Finding a target minimum direct gap among crystals that contain tin

Using r2SCAN in GPAW, I calculate the minimum direct gap of 9 crystals that contain tin one by one until one comes to 0.59 eV, within 0.10 eV. Below is the mean atomic mass of all candidates, known before the search.

```
candidate	structure	mean atomic mass (u)
ScTaSn2O6	P4/mmm	55.9
ZnHgSnTe3	Cm	127.9
ZrTiSn2O6	Pmm2	47.3
HfSiSn2O8	R3m	47.7
TiSnS4	P-4m2	49.1
Zn2SnO4	Pbam	44.8
K2GeSnCl6	Pm	48.2
SnPb2Te2Se	P-3m1	144.5
GaSnBr5	Immm	84.0
```

I choose the candidates using a trend from earlier results: among crystals that contain tin, the minimum direct gap is mostly smaller where the mean atomic mass is higher.

1. Starting with ScTaSn2O6, I find 1.96 eV.
2. I need a lower value, so I go to a crystal with a higher mean atomic mass. For GaSnBr5, with 84.0 u, I get 1.38 eV.
3. A straight line through the last two results puts the target at a mean atomic mass of about 122.3 u. Of the candidates left, ZnHgSnTe3 comes nearest (127.9 u), and it gives 1.30 eV.
4. This is too high, so I take a crystal with a higher mean atomic mass next: SnPb2Te2Se, whose mean atomic mass is 144.5 u. It gives 0.58 eV.

This is the crystal I was looking for, so the search ends after four runs.